Which of 8 crystals of space group P2/m has a net spin moment per atom of 2.11 μB (tolerance 0.05 μB)? Candidates are evaluated sequentially with PBEsol in GPAW. Structural relaxation was performed with PBE before the property calculations.

Previously calculated densities of states near the Fermi level for all candidates are as follows.

```json
[
  {"candidate": "Mn3FeSb4", "DOS within 0.2 eV of the Fermi level (states/eV per atom)": 0.880},
  {"candidate": "MnFeCo2", "DOS within 0.2 eV of the Fermi level (states/eV per atom)": 1.105},
  {"candidate": "MnMo3N4", "DOS within 0.2 eV of the Fermi level (states/eV per atom)": 0.576},
  {"candidate": "CrMo3N4", "DOS within 0.2 eV of the Fermi level (states/eV per atom)": 0.554},
  {"candidate": "CoNiCu2", "DOS within 0.2 eV of the Fermi level (states/eV per atom)": 1.061},
  {"candidate": "FeMo3N4", "DOS within 0.2 eV of the Fermi level (states/eV per atom)": 0.604},
  {"candidate": "Mn2CoNi", "DOS within 0.2 eV of the Fermi level (states/eV per atom)": 1.556},
  {"candidate": "CrAgWS4", "DOS within 0.2 eV of the Fermi level (states/eV per atom)": 0.339}
]
```

Among crystals of space group P2/m, previous calculations indicate that those with a higher density of states near the Fermi level mostly have a larger net spin moment per atom, which is used to select the next candidate. The search starts with Mn3FeSb4: 1.38 μB. The result is too low. Next is a crystal with a higher density of states near the Fermi level: MnFeCo2, with 1.105 states/eV per atom. It gives 2.12 μB. This is the crystal that was sought, and the search ends.